Which of 12 crystals of space group Imm2 has a mean nearest-neighbour distance of 2.71 Å, within 0.02 Å? To find out, we run MACE-MPA-0 calculations in MACE, one candidate per run.

What we have to start with is the mean atomic mass of each one:

```
candidate    mean atomic mass (u)
Mg2CdSe2S                      59
Ge5C                           63
Ga2In3AsN4                     61
MnCrS2                         43
HfTi3NbN5                      49
Ga2In3SbAs4                    91
HfTiCrN3                       53
ScAlGaN3                       31
Mg2Cu3O5                       32
Nb2V2CN3                       43
Al2GaIn2Sb5                    96
TiMo3N2                        61
```

Because earlier results for crystals of space group Imm2 show a higher mean atomic mass mostly paired with a larger mean nearest-neighbour distance, the mean atomic mass guides which candidate to try. Our first calculation is for ScAlGaN3, which comes to 2.08 Å. The result lies below the target. The next candidate therefore has a higher mean atomic mass, namely Ga2In3SbAs4 at 91 u, and gives 2.61 Å. Below the target. Next is Al2GaIn2Sb5, whose mean atomic mass is higher at 96 u, giving 2.71 Å. This is the crystal that meets 2.71 Å, and we stop.